Using MACE-MPA-0 in MACE 0.3.16, we calculate the transverse speed of sound of 13 crystals that contain magnesium one by one until one reaches 1.567 km/s within 0.040 km/s.

The table below lists the mean nearest-neighbour distance of every candidate from earlier calculations.

```
candidate    structure  mean nearest-neighbour distance (Å)
MgZn4Cd3O8        P3m1                               2.0304
MgZnCu2O4         Pmmm                               2.1217
MgZn2HgO4           Cm                               2.0326
Mg2AuAs        Heusler                               2.9122
Mg2ZnCdAgAu       P3m1                               2.7880
MgCd5Se3S3          Pm                               2.5743
MgCdHg2Te3S         Pm                               2.7114
Mg3ZnCd4O8          P1                               2.0506
Mg2Cd3HgTe6         Cm                               2.8477
SrMgTe2         P4/mmm                               3.2079
Mg3Cd3SeS5        P3m1                               2.5225
MgCu7O8             Pm                               1.9592
Mg3HgSeS3         P3m1                               2.5102
```

The choice follows a trend in earlier results for crystals that contain magnesium: a larger mean nearest-neighbour distance usually comes with a lower transverse speed of sound. The first candidate is Mg2ZnCdAgAu, and its transverse speed of sound comes out as 1.330 km/s. Too low. The next candidate, MgCd5Se3S3, has a smaller mean nearest-neighbour distance (2.5743 Å) and yields 1.764 km/s. From a linear estimate, the target lies at a mean nearest-neighbour distance of about 2.6713 Å. Among the candidates left, MgCdHg2Te3S is closest with 2.7114 Å, giving 1.531 km/s. The search therefore ends with this crystal after three runs.